At which biaxial strain in the (110) plane does Si (diamond) have a minimum direct gap of 2.29 eV, within 0.03 eV? Calculations with PBEsol in Quantum ESPRESSO provide the answer. Runs exist for 0, +1.2, +2.4 and +3.6 % and for no other settings, so the question has to be answered on this grid.

At 0 %, the starting point, the result is 2.52 eV. Since the first run, made at the end of the range, gave a value that was too high, every setting that could lower it lies on the same side. We take +1.2 % next and find 2.30 eV. Since this lies within the tolerance, no further runs are needed. In total the search took two runs.